The question is which of 17 crystals that contain gallium reaches a volume per atom of 21.37 Å³, with a tolerance of 0.70 Å³. Candidates are calculated individually with MACE-MPA-0 in MACE.

The mean atomic mass is already known for every candidate and is listed below.

```
candidate           mean atomic mass (u)
GaIn3SbAs3 (Amm2)                     95
Ga2FeCo (P4/mmm)                      64
GaTlS2 (I222)                         85
BaZrGa2O6 (R32)                       46
Y2GaTlO6 (R3)                         55
GaAgO2 (I-42d)                        52
Ga2In2Sb3As (R3m)                    101
GaIn3Cu4O8 (P-3m1)                    50
Ti2GaCuS6 (R3)                        42
SrEuGa8 (C2/m)                        80
Ga5P4N (R3m)                          49
ZrGa6W (C2/m)                         87
AlGa2P3 (I-4m2)                       43
AlGa3Cu4O8 (P-3m1)                    39
AlGa3Ag4O8 (P-3m1)                    50
LuGaGe (P-6m2)                       106
Ga2InAs3 (Imm2)                       80
```

Earlier results for crystals that contain gallium show that those with a higher mean atomic mass mostly have a larger volume per atom. This guides the choice of the next candidate.

1. The first calculation, for BaZrGa2O6, yields a volume per atom of 12.12 Å³.
2. The result is too low, so the next candidate has a higher mean atomic mass: SrEuGa8, at 80 u. It gives 21.34 Å³.

With this result the target of 21.37 Å³ is met, and the search stops after two runs.